The aim is to find the strain along [001] under uniaxial stress at which Zn5Se2S3 (Cm) has a mean nearest-neighbour distance of 2.392 Å, within 0.001 Å. Each run is a PBE calculation in VASP. The choice of setting is restricted to 0, +1, +2 and +3 %.

A first calculation at 0 % yields 2.383 Å. Stretching a crystal usually moves its atoms apart. With the value too low, +1 % is the next setting, and it yields 2.388 Å.

A straight line through the last two runs reaches the target at about +1.8 %. The nearest available setting is +2 %, which gives 2.392 Å. This is within the tolerance, and the search ends after three runs.

The runs are summarized below in the order in which they were performed.

```
strain (%)	mean nearest-neighbour distance (Å)
0	2.383
1	2.388
2	2.392
```